The task is to find, among 8 crystals of space group P-1, one with a band gap of 0.80 eV, to within 0.20 eV. Each candidate needs its own r2SCAN calculation in VASP. All calculations use geometries relaxed beforehand with PBE+D3(BJ).

The mean atomic mass is known for all candidates and appears in the following table.

```json
[
  {"candidate": "InSbTe3", "mean atomic mass (u)": 123.9},
  {"candidate": "AlInAg2Cl8", "mean atomic mass (u)": 53.4},
  {"candidate": "LiAgAu2Br8", "mean atomic mass (u)": 95.7},
  {"candidate": "LiAgAu2Cl8", "mean atomic mass (u)": 66.0},
  {"candidate": "ZrHfCl8", "mean atomic mass (u)": 55.3},
  {"candidate": "LiAgAu2I8", "mean atomic mass (u)": 127.0},
  {"candidate": "In4P3Cl3", "mean atomic mass (u)": 65.9},
  {"candidate": "Mg2BrCl3", "mean atomic mass (u)": 39.1}
]
```

Among crystals of space group P-1, those with a higher mean atomic mass mostly have a smaller band gap in earlier results, and this guides our choice.

The search begins with LiAgAu2Br8. The calculation yields a band gap of 0.43 eV. Since the value falls short of the target, LiAgAu2Cl8 comes next, with a lower mean atomic mass of 66.0 u. It gives 0.78 eV. The value is close enough to 0.80 eV, so this crystal is the answer.